## Search over biaxial strain in the (010) plane for a target volume per atom of Ni6Pd (Immm)

At which biaxial strain in the (010) plane does Ni6Pd (Immm) reach a volume per atom of 11.71 Å³, within 0.01 Å³? This is determined by calculations with MEAM in LAMMPS. Calculations are available only at -0.8, 0, +0.8 and +1.6 %.

Starting value: 11.58 Å³ at 0 %. The current value is too low. Since stretching a crystal usually gives it more volume, the next setting is +0.8 %, which gives 11.64 Å³. The last two runs, joined by a straight line, give an estimate of +1.73 %. At +1.6 %, the nearest setting available, the result is 11.71 Å³. The result matches 11.71 Å³ within the tolerance. The search ends after three runs.